Locating the biaxial strain in the (111) plane at which AlAs (zinc blende) attains a given in-plane stress

The aim was to find the biaxial strain in the (111) plane for which AlAs (zinc blende) has an in-plane stress of -2.533 GPa, to a tolerance of 0.400 GPa. Calculations were carried out with MACE-MPA-0+D3(BJ) in MACE. Runs are available at -2, -1, +1 and +2 % and at no other settings.

An initial calculation at -1 % returned -1.736 GPa. The current result was too high, and given that more stretching needs more tensile stress, the appropriate next setting was -2 %. This run returned -3.496 GPa. Although the target of -2.533 GPa is bracketed by the results for -2 % and -1 %, two neighbouring settings, neither lies within the tolerance, so the search stops without a match. The closest result is -1.736 GPa, obtained with -1 %. Interpolating linearly, the target would be reached at roughly -1.5 %.